The biaxial strain in the (001) plane required for a chosen volume per atom in GeO2 (rutile)

Find the biaxial strain in the (001) plane for which the volume per atom of GeO2 (rutile) is 9.470 Å³, to within 0.030 Å³. The volume per atom comes from PBEsol calculations in SIESTA. The available settings are -1.5, 0, +1.5 and +3 %. There are no runs at any other setting.

We start at 0 %. That gives 9.684 Å³. Current value: too high. The physics says that stretching a crystal usually gives it more volume, so the next setting is -1.5 %, and it yields 9.489 Å³. That meets the target of 9.470 Å³ within the tolerance, which ends the search.